To find which of 12 crystals that contain germanium has an effective electron mass of 0.45 mₑ within 0.03 mₑ, I calculated the candidates one by one with PBE in CP2K 2026.2. Prior to these calculations, the crystal structures were relaxed with PBEsol.

From earlier calculations, I have the following values of band gap for the candidates.

| candidate | band gap (eV) |
|---|---|
| Zn4SiGeO8 (I-4) | 2.405 |
| HfGeO4 (P2_12_12) | 3.131 |
| ZrHfGe2O8 (I-4) | 4.037 |
| Si8GeSn3 (P1) | 0.376 |
| SiGeO4 (Pmn2_1) | 2.761 |
| LaYGe2O7 (C2) | 3.973 |
| Si3GeO8 (P-4) | 5.606 |
| Zr2SiGeO8 (P-4m2) | 1.447 |
| In2Ge2O7 (C2/m) | 1.998 |
| SiGe2PbO8 (Cmm2) | 0.702 |
| Ge2SiN4 (Pm) | 3.032 |
| TiSi4GeN8 (Pm) | 2.048 |

In earlier results for crystals that contain germanium, the ones whose band gap is larger mostly have an effective electron mass that is larger. This trend, which I apply only within crystals that contain germanium, guided the choice.

Starting with In2Ge2O7, I obtain 0.24 mₑ. Since the result falls short of the target, the next candidate has a larger band gap. I took SiGeO4 (2.761 eV) and obtained 0.36 mₑ. A linear estimate from the last two points gives a band gap of about 3.333 eV, so I chose HfGeO4, whose band gap of 3.131 eV is the nearest among the remaining candidates. This gives 0.45 mₑ. The search therefore ends here, with this crystal as the one sought.